### Tuning the mean nearest-neighbour distance of AlCuSe2 (Amm2) by biaxial strain in the (001) plane

The target is a mean nearest-neighbour distance of 2.514 Å for AlCuSe2 (Amm2), with a tolerance of 0.001 Å. The setting varied is biaxial strain in the (001) plane, and each point is calculated with rev-vdW-DF2 in VASP 6.6.1. Only -1, 0, +1 and +2 % can be used as settings for the runs.

The search begins at 0 %, with a result of 2.497 Å. The value so far is too low. Since stretching a crystal usually moves its atoms apart, the next run uses +2 %, which gives 2.514 Å. This is within the tolerance, so the search ends after two runs.